### Search of crystals of space group P-3m1 for a specified value of maximum zone-centre phonon frequency without LO shift

This section describes a search among 12 crystals of space group P-3m1 for one whose maximum zone-centre phonon frequency without LO shift equals 139.6 cm⁻¹, within 20.0 cm⁻¹. Each candidate is calculated individually with PBE in the unnamed code.

Values of the mean nearest-neighbour distance from earlier calculations are available for each candidate and are shown in the table below.

| candidate | mean nearest-neighbour distance (Å) |
|---|---|
| ZrCrN2 | 2.174 |
| CuAu3Sn4 | 2.763 |
| Ge2C | 2.041 |
| ZrTi2Pb3O9 | 2.106 |
| Cs2RbPb3I9 | 3.452 |
| PdPtSn2 | 2.767 |
| Ba3ZrSn2O9 | 2.262 |
| NiPtSn2 | 2.654 |
| Zr3Al2W3C4 | 2.303 |
| ZrWN2 | 2.226 |
| ZrMoN2 | 2.229 |
| Ti3Ta3Cu2Ru4 | 2.684 |

Among crystals of space group P-3m1, a larger mean nearest-neighbour distance has mostly been found together with a lower maximum zone-centre phonon frequency without LO shift in earlier results, and the search is directed accordingly.

1. The first candidate is Zr3Al2W3C4, whose maximum zone-centre phonon frequency without LO shift comes out as 642.1 cm⁻¹.
2. Being above the target, this result points to a crystal with a larger mean nearest-neighbour distance. Cs2RbPb3I9, whose mean nearest-neighbour distance is 3.452 Å, gives 119.0 cm⁻¹.
3. The value lies below the target. The search therefore moves to PdPtSn2, whose mean nearest-neighbour distance of 2.767 Å is smaller, and obtains 196.4 cm⁻¹.

The search ends without a match. Based on the results so far and the rule that guided the search, the wanted crystal should have a mean nearest-neighbour distance between 2.767 Å and 3.452 Å, but none of the remaining candidates falls in that interval. After three runs, the closest result was that of Cs2RbPb3I9, at 119.0 cm⁻¹.